# Locating the biaxial strain in the (100) plane at which Si3GeO8 (C2/m) reaches a target volume per atom

This section describes a search: at which biaxial strain in the (100) plane does the volume per atom of Si3GeO8 (C2/m) come to 7.92 Å³, within 0.03 Å³? The calculations were done with PET-MAD-S 1.6, using UPET. Only the settings -3, -1.5, 0, +1.5 and +3 % can be computed, and the search is restricted to these values.

Our starting point is 0 %, which gives 8.16 Å³. The result so far is too high, and stretching a crystal usually gives it more volume. On that basis the search continues with -1.5 %, which returns 8.03 Å³. A linear estimate from the last two runs puts the target near -2.8 %. We run at -3 %, the closest setting available, and get 7.91 Å³. The result lies within the tolerance, which completes the search after three runs.